Here it is shown how one of 11 crystals that contain lead can be found with a maximum zone-centre phonon frequency without LO shift within 20.0 cm⁻¹ of 227.8 cm⁻¹. Each calculation is made with rVV10 in the unnamed code and covers a single candidate.

Before the search is started, the known values of mean nearest-neighbour distance for the candidates are listed, taken from earlier calculations.

\begin{tabular}{lr}
\hline
candidate & mean nearest-neighbour distance (Å) \\
\hline
Pb2SeO (P-4m2) & 2.777 \\
PbTiO3 (P4mm) & 2.008 \\
ZnPb2Br6 (I4/mmm) & 2.840 \\
PbAs2Te2O2 (R-3m) & 2.623 \\
PbS2 (R-3m) & 2.797 \\
PbAs2Te2Se2 (R-3m) & 2.918 \\
Pb4Te2SeS (Pm) & 3.008 \\
PbH9C3Cl (P2\_1/m) & 1.295 \\
PbAs2Te2S2 (R-3m) & 2.861 \\
ScPbPCl2 (P-6m2) & 2.777 \\
GePbC2 (P-6m2) & 2.056 \\
\hline
\end{tabular}

Among crystals that contain lead, a larger mean nearest-neighbour distance has mostly been found together with a lower maximum zone-centre phonon frequency without LO shift in earlier results. The search is guided by this rule.

A value of 194.0 cm⁻¹ is obtained for PbAs2Te2Se2, the first candidate. The result lies below the target. For this reason PbAs2Te2S2 is taken next, as its mean nearest-neighbour distance is smaller (2.861 Å). A value of 238.7 cm⁻¹ is obtained. Since the result is close enough to the target, 227.8 cm⁻¹, this crystal is taken as the answer.